Ge2SiN4 (I-42d): finding the biaxial strain in the (001) plane that gives the wanted maximum zone-centre phonon frequency without LO shift

I wanted the biaxial strain in the (001) plane at which Ge2SiN4 (I-42d) has a maximum zone-centre phonon frequency without LO shift of 904.3 cm⁻¹, to within 0.6 cm⁻¹. To find it, I ran PBEsol in Quantum ESPRESSO 7.5. Runs are possible at -1.5, -1, -0.5 and 0 % and at no other settings.

At 0 % the result is 893.5 cm⁻¹. The next run uses −0.5 % and gives 897.4 cm⁻¹. I chose it because the first run, made at the extreme setting, gave a result that was too low, so only settings on one side were left. From a linear estimate over the last two runs, the target should be near −1.38 %. The nearest setting I can use is −1.5 %: 904.5 cm⁻¹. This lies within the tolerance, which ends the search after three runs.